Selecting crystals that contain gallium by elastic constant C33

This entry searches 10 crystals that contain gallium for an elastic constant C33 of 134 GPa within 7 GPa. Each candidate is calculated in turn with PET-MAD-S 1.6 in UPET.

The following values of mean nearest-neighbour distance come from earlier calculations on the candidates.

| candidate | mean nearest-neighbour distance (Å) |
|---|---|
| Ga2BSb3 (P3m1) | 2.46 |
| Al2Ga3BiN6 (P3m1) | 1.95 |
| Ga2InAs3 (P3m1) | 2.48 |
| Ga2InSb3 (P3m1) | 2.68 |
| BaGaCuF6 (P312) | 2.02 |
| Ga2InP3 (P3m1) | 2.39 |
| GaIn2AsP2 (P-3m1) | 2.69 |
| Ga2PN (P3m1) | 2.07 |
| ScAlGa2N4 (P-42m) | 1.94 |
| Ga2InHg3C3 (P-62m) | 2.16 |

Within crystals that contain gallium, earlier data link a larger mean nearest-neighbour distance with a lower elastic constant C33 in most cases. This guides the choice, and the rule is not applied beyond crystals that contain gallium.

ScAlGa2N4 comes first and gives 243 GPa. The next candidate, Ga2InP3, has a larger mean nearest-neighbour distance of 2.39 Å and gives 153 GPa. Drawing a straight line through the last two results gives a mean nearest-neighbour distance near 2.49 Å. Ga2InAs3, with 2.48 Å, is the closest left and gives 124 GPa. The last two results, joined by a straight line, point to a mean nearest-neighbour distance of about 2.45 Å. Of the remaining crystals, Ga2BSb3 (2.46 Å) is nearest, with 136 GPa. With this result the crystal meets the target of 134 GPa, after four runs in all.